Finding the right density among crystals of space group R-3m

Using UPET 0.3.1 with PET-MAD-S 1.6, we calculate the density of 10 crystals of space group R-3m one at a time until one comes within 0.300 g/cm³ of 3.640 g/cm³. The mean atomic mass is already known for each candidate and is listed below.

| candidate | mean atomic mass (u) |
|---|---|
| AgSn2As2 | 99 |
| RbTlO2 | 80 |
| ZrTiN2 | 42 |
| Ag4AsF | 88 |
| Li5NCl2 | 15 |
| CuBiBr4 | 99 |
| NaTlO2 | 65 |
| KTlO2 | 69 |
| Ag | 108 |
| WMo3 | 118 |

For crystals of space group R-3m, a higher mean atomic mass has mostly gone along with a higher density in earlier results. That trend guides which candidate to try.

Starting with NaTlO2, the calculation gives 8.047 g/cm³. Too high, so a lower mean atomic mass is called for. The next choice is Li5NCl2, at 15 u, and it yields 1.825 g/cm³. A linear estimate from the last two results points to a mean atomic mass near 30 u. The nearest remaining candidate is ZrTiN2, at 42 u, which yields 6.395 g/cm³. Where does this leave the search? Judging by the results and the rule used to choose candidates, the wanted mean atomic mass lies between 15 u and 42 u. None of the remaining candidates sits in that window, so the search ends after three runs. The best we found was 1.825 g/cm³ for Li5NCl2.